Calculations with PET-OMat-S in UPET search 8 point defects in crystals that contain nitrogen for a change in volume per atom of 0.4 %, within 0.1 %, one candidate at a time. The following table reports the distance to the site's neighbours of each candidate as known from earlier calculations.

| candidate | crystal structure | defect | mean distance to neighbours (Å) |
|---|---|---|---|
| YSc3InN5 | I4mm | Ba-doped, cell of 50 atoms | 2.5867 |
| NbMoN2 | Pmm2 | Ta-doped, cell of 32 atoms | 2.2137 |
| MgHfN2 | I-42d | In-doped, cell of 32 atoms | 2.1806 |
| Al2Ga3InN6 | P3m1 | Cd-doped, cell of 36 atoms | 2.2574 |
| Ti3NbCN3 | R3m | 16.7% O | 2.2260 |
| ZrHfCrN3 | P3m1 | V-doped, cell of 36 atoms | 2.1675 |
| ScIn5N6 | R3 | O-doped, cell of 24 atoms | 2.2377 |
| AlGa2N3 | P6_3mc | Hg-doped, cell of 36 atoms | 2.2497 |

Earlier results indicate that, within point defects in crystals that contain nitrogen, the change in volume per atom is mostly larger where the distance to the site's neighbours is larger. This trend guides the selection.

For the first candidate, In-doped MgHfN2, the calculation gives 0.6 %.

That is too high, so the next candidate has a smaller distance to the site's neighbours: V-doped ZrHfCrN3, at 2.1675 Å. It gives 0.4 %.

With this result, the search has found the crystal it looks for.